Among 8 crystals that contain hafnium, a crystal with a density of 10.7 g/cm³ (tolerance 0.1 g/cm³) is sought. Each candidate is calculated separately with PBEsol+D4 in the unnamed code.

The mean atomic mass of each candidate is already known and is listed below.

| candidate | structure | mean atomic mass (u) |
|---|---|---|
| Hf2Si | I4/mcm | 128.4 |
| HfN | rock salt | 96.2 |
| HfB2 | P6/mmm | 66.7 |
| HfO2 | P4_2/nmc | 70.2 |
| HfC | rock salt | 95.3 |
| HfO2 | rutile | 70.2 |
| Hf2S | P6_3/mmc | 129.7 |
| HfPd | CsCl type | 142.5 |

In earlier results for crystals that contain hafnium, crystals with a higher mean atomic mass mostly also had a higher density, and this is used to direct the search.

The search begins with HfN, which gives 14.1 g/cm³. Since the value exceeds the target, the search moves to a lower mean atomic mass. HfO2 (P4_2/nmc), at 70.2 u, gives 10.7 g/cm³. This is the crystal that was looked for. No further candidates are examined.